This section looks for a Debye temperature of 324.8 K, within 7.0 K, among 12 crystals of space group R3 that contain oxygen. We compute the Debye temperature of each candidate separately, with CHGNet 0.3.0 in the chgnet package.

The table below gives the mean nearest-neighbour distance of every candidate. These values come from earlier calculations.

| candidate | mean nearest-neighbour distance (Å) |
|---|---|
| TiRu2PbO6 | 2.056 |
| LaFe2BiO6 | 2.087 |
| Li2NbBiO6 | 1.988 |
| Fe3TeO6 | 2.033 |
| NaTiAgWO6 | 1.990 |
| WSn3Pb3O12 | 2.094 |
| VIr3O6 | 2.038 |
| Hf2FeNiO6 | 2.054 |
| InNi2AsO6 | 1.938 |
| InFe2BiO6 | 2.056 |
| FeRuBi2O6 | 2.112 |
| LaScRuBiO6 | 2.140 |

Among crystals of space group R3 that contain oxygen, earlier results link a larger mean nearest-neighbour distance to a lower Debye temperature in most cases. This guides the search.

The first candidate is InNi2AsO6. Its Debye temperature comes out at 425.5 K.

This is too high. So a crystal with a larger mean nearest-neighbour distance is next: Fe3TeO6, with a mean nearest-neighbour distance of 2.033 Å. It gives 320.7 K.

With 320.7 K, Fe3TeO6 meets the target. The search ends after two runs.